Finding the share of As replaced by P at which the volume per atom of GaAs (zinc blende) is 22.61 Å³, within 0.10 Å³, took several MACE-MPA-0 calculations in MACE, which I describe below. I should add that I can only run the calculations at 0, 25, 50, 75 and 100 % and at nothing in between.

To begin with I tried 25 %, which gave 22.89 Å³. Since the result was too high and one point alone gives no direction, I added a run at 0 %, which came out at 23.63 Å³.

Moving to the other side, to 50 %, was the next step, since the last one had gone the wrong way. The result there was 22.20 Å³. The search ended without a match. The target of 22.61 Å³ lies between the results for the neighbouring settings 25 % and 50 %, but neither comes within the tolerance. 25 % is the closer one, giving 22.89 Å³. Interpolating linearly between the two, the target would be reached at about 35 %.

Here are all the runs I just described, in the order I made them:

| share replaced (%) | volume per atom (Å³) |
|---|---|
| 25 | 22.89 |
| 0 | 23.63 |
| 50 | 22.20 |